To see at which pressure Rb2SnBr6 (Fm-3m) attains a band gap of 1.82 eV, within 0.02 eV, we run a sequence of calculations with HSE06@PBE in GPAW. For the structures themselves we relied on a previous relaxation with PBEsol. We should keep in mind that runs can only be made at the following settings: 0, 1, 2, 3 and 4 GPa.

A first run at 1 GPa yields 2.02 eV. The result lies above the target, and one run alone does not tell us the direction. At 0 GPa we get 2.20 eV. A straight line through the last two runs reaches the target at about 2.1 GPa. The nearest available setting is 2 GPa, and it gives 1.91 eV. From a linear estimate based on the last two runs, the target should lie near 2.6 GPa. The run at 3 GPa, as close as the settings allow, gives 1.82 eV. With 1.82 eV at 3 GPa, the target is met. In total we needed four runs.